The biaxial strain in its plane that gives WTeSe (single layer) a chosen film height

The aim is to find the biaxial strain in its plane at which the film height of WTeSe (single layer) reaches 3.529 Å, within 0.006 Å. Calculations with PBEsol in GPAW answer this. The set of possible settings was limited to -2, -1, 0, +1 and +2 %.

A first calculation at +2 % returns 3.436 Å.

Since the first setting lies at one end of the range, a result that is too low leaves only one side open. The search moves to 0 %. This run gives 3.489 Å.

The last step went the right way but not far enough. The next run is at -1 %, further on. It gives 3.516 Å.

The direction was right, but the step was too small. A run at -2 % goes further and yields 3.544 Å.

The settings -2 % and -1 % are neighbours, and their results bracket the target of 3.529 Å. Both results miss the tolerance. The closest result, 3.516 Å, comes from -1 %. Interpolating linearly between the two gives an estimate of about -1.5 %.